**Matching a wanted bulk modulus within crystals of space group R-3m that contain lanthanum**

Among 8 crystals of space group R-3m that contain lanthanum, the workflow searches for one with a bulk modulus of 14.4 GPa within 3.0 GPa. The bulk modulus is obtained from PET-MAD-S 1.6 calculations in UPET, one candidate at a time.

The table below lists the mean nearest-neighbour distance of each candidate, taken from earlier calculations.

| candidate | mean nearest-neighbour distance (Å) |
|---|---|
| KLaTe2 | 3.32 |
| SrLa | 3.88 |
| La2PN | 2.74 |
| LaY4N5 | 2.47 |
| CsLaTe2 | 3.40 |
| Ca3La3Pb2 | 3.56 |
| La2CF | 2.66 |
| LaYCF | 2.55 |

The choice of candidates is guided by earlier results for crystals of space group R-3m that contain lanthanum: there, a larger mean nearest-neighbour distance mostly comes with a lower bulk modulus.

1. The search begins with Ca3La3Pb2, which gives 35.9 GPa.
2. Since the value is too high, a candidate with a larger mean nearest-neighbour distance is chosen next. This is SrLa, whose mean nearest-neighbour distance is 3.88 Å, and its result is 15.7 GPa.

This crystal is the one that was looked for, so the search ends here.